# Al2Ga4As3P3 (Pm): band gap as a function of strain along [100] under uniaxial stress

The question is at which strain along [100] under uniaxial stress the band gap of Al2Ga4As3P3 (Pm) reaches 0.930 eV, within 0.010 eV. Calculations with LDA in GPAW answer it. Relaxation of the structures was done separately, with r2SCAN. Each run must use one of the settings 0, +1.2, +2.4 and +3.6 %.

The search starts at 0 %. The value there is 1.088 eV. The first setting tried was the outermost one available. The value it produced was too high. Only one direction is left open. The next run uses +1.2 % and returns 1.008 eV. By a linear estimate, the target lies near +2.4 %. The next run uses +2.4 %, which is nearest. It gives 0.927 eV. The tolerance is met. The search is complete after three runs.